We seek the pressure at which ZrTiTa2Si4 (Pmmm) has a density of 8.310 g/cm³, within 0.020 g/cm³. The calculations use PBEsol in VASP 6.6.1. Only the following settings can be computed: 0, 1.5, 3, 4.5 and 6 GPa.

At 4.5 GPa, the first run yields 8.374 g/cm³. The value so far is too high. We know that pressure raises the density. The next setting is therefore 3 GPa. It gives 8.300 g/cm³. The result is close enough to 8.310 g/cm³. No further run is needed. Between the runs, the value would be exactly 8.310 g/cm³ near 3.20 GPa.